Calculations with AM05 (SIESTA 5.4.2) were used to establish which biaxial strain in the (10-10) plane brings the density of MgZnSeS (R3m) to 3.72 g/cm³, with a tolerance of 0.01 g/cm³. Only the settings -2, -1, 0, +1 and +2 % were accessible in the calculations.

At -1 %, the initial value is 3.68 g/cm³.

Because stretching a crystal usually lowers its density, a result that is too low points to -2 % as the next setting. That run gives 3.72 g/cm³. This lies within the tolerance, so the search ends here.